The question was which of 11 crystals that contain sulfur had a maximum zone-centre phonon frequency without LO shift of 309.4 cm⁻¹, within 7.0 cm⁻¹. We calculated the maximum zone-centre phonon frequency without LO shift one candidate at a time, with SevenNet-l3i5 in SevenNet 0.13.0. From earlier calculations we already had the volume per atom of each candidate, listed below.

```
candidate            volume per atom (Å³)
ScAgSO (I-4m2)                       16.2
Zn3Cd2Se2S3 (R3m)                    24.0
YCuSO (P-6m2)                        21.3
LiMn4CuS8 (F-43m)                    16.6
CdCu2SiSe2S2 (Fmm2)                  21.3
CuInS2 (P6_3/mmc)                    23.8
In4SeS5 (C2)                         23.5
Li2NbVS6 (R-3)                       17.8
VTl2CS (P-6m2)                       19.1
Sc2ZrAs2S2 (Pmmm)                    21.6
CdPbSeS (R3m)                        25.3
```

Among crystals that contain sulfur, earlier results showed a larger volume per atom mostly going with a lower maximum zone-centre phonon frequency without LO shift, and that guided which candidate we picked. Our first calculation was for VTl2CS and gave a maximum zone-centre phonon frequency without LO shift of 491.4 cm⁻¹. To bring the value down, the next pick had a larger volume per atom. It was Zn3Cd2Se2S3, whose volume per atom was 24.0 Å³, and the result was 306.8 cm⁻¹. That matched 309.4 cm⁻¹, which made this the crystal we had been after.